# Finding the number of layers that sets the band gap of ZrS2 (CdI2 type)

We look for the number of layers at which ZrS2 (CdI2 type) has a band gap of 0.88 eV, within 0.01 eV. The runs use PBE+D3(BJ) in GPAW. The available settings are 1, 2, 3 and 4 layers. No other settings can be run.

First run: 3 layers, giving 0.96 eV. That is too high. We need a second point to see the trend and choose 4 layers. The result is 0.89 eV. The value is close enough. The search ends after two runs.